## Which of the crystals that contain carbon has the wanted volume per atom

Among 8 crystals that contain carbon, we look for a volume per atom of 10.3 Å³ with a tolerance of 0.5 Å³. The volume per atom of each candidate is calculated with PBE in VASP, one at a time. The table below lists the mean atomic mass of each candidate, which is already known.

```
candidate,mean atomic mass (u)
GeB2C3 (P4/mmm),22
BiC (CsCl type),110
Tm2MgC2 (Pmmn),77
Be4C (I422),10
BaC3 (P6_3/mmc),43
Sr2B2C (P-3m1),42
P3C (Pm-3n),26
Zr3C2 (P4/mmm),60
```

Among crystals that contain carbon, a higher mean atomic mass mostly goes with a larger volume per atom, as earlier results show. We use this to choose among the candidates.

Starting with P3C, we obtain 12.9 Å³. To lower the result, we choose a lower mean atomic mass. The candidate Be4C (10 u) gives 7.5 Å³. Linear estimate: a mean atomic mass of about 18 u. Nearest candidate left: GeB2C3, with 22 u. Result: 8.8 Å³. No crystal was found. To see why the search stops, compare two facts. First, the results so far and the search rule require a mean atomic mass between 22 u and 26 u. Second, none of the candidates not yet tried lies in that range. The result nearest to the range was 8.8 Å³, for GeB2C3.